Among 15 crystals that contain arsenic, one with a density of 4.040 g/cm³, within 0.100 g/cm³, is sought. The density is calculated for one candidate at a time at the revPBE level with GPAW.

The following table gives the mean atomic mass of each candidate, which is known in advance.

| candidate | structure | mean atomic mass (u) |
|---|---|---|
| BaCd2As2 | P-3m1 | 102.4 |
| AlGa3As2P2 | Amm2 | 56.0 |
| GaAs | zinc blende | 72.3 |
| InAs | wurtzite | 94.9 |
| Hf3AsPS3 | P-6 | 92.2 |
| NaTiAs | P4/nmm | 48.6 |
| Al5Ga3As7P | Cm | 56.2 |
| InAs | zinc blende | 94.9 |
| GaBAs2 | R3m | 57.6 |
| LiBeAs | P6_3/mmc | 30.3 |
| Al2AsP | P-4m2 | 40.0 |
| Ga3As2P | P3m1 | 65.0 |
| Al8As7P | Cm | 48.2 |
| Ga3SbAsP | Imm2 | 72.8 |
| Al2Ga6As7P | Cm | 64.2 |

Candidates are selected on the basis that, for crystals that contain arsenic, earlier results mostly link a higher mean atomic mass with a higher density. Calculation of the first candidate, Hf3AsPS3, gives 7.489 g/cm³. Since this result is too high, a crystal with a lower mean atomic mass is selected next: LiBeAs, with 30.3 u, which gives 3.110 g/cm³. From a straight line through the two most recent results, a mean atomic mass of about 43.4 u is expected to meet the target. Al2AsP (40.0 u) comes closest among those left and gives 2.943 g/cm³. Contrary to expectation, the result for Al2AsP departs further from the target. The mean atomic mass thus provides only a partial guide, and the search goes on. As the result is too low, GaBAs2 is calculated next, its mean atomic mass of 57.6 u being higher. It yields 4.994 g/cm³. The target is estimated at a mean atomic mass of about 49.4 u by a straight line through the last two points, and NaTiAs, with 48.6 u, is the closest remaining choice. It gives 3.687 g/cm³. The result lies below the target, and the next candidate is therefore AlGa3As2P2, whose mean atomic mass is higher at 56.0 u. A value of 4.061 g/cm³ is obtained. With this value, the target of 4.040 g/cm³ is reached, and this crystal was taken as the answer after six runs.